Using the unnamed code with PBE, we searched for the biaxial strain in the (0001) plane that brought the maximum zone-centre phonon frequency without LO shift of Rh2O3 (R-3c) to 568.07 cm⁻¹, within a tolerance of 2.00 cm⁻¹. Only the settings 0, +1, +2 and +3 % were available for the calculations.

We started at 0 % and obtained 589.30 cm⁻¹.
With the first result too high at an end of the available range, all remaining candidates lay on a single side. +1 % was tried next and gave 578.76 cm⁻¹.
A straight line through the last two runs reached the target at about +2.0 %. The nearest available setting, +2 %, gave 567.44 cm⁻¹.
With this value within the tolerance, the search ended.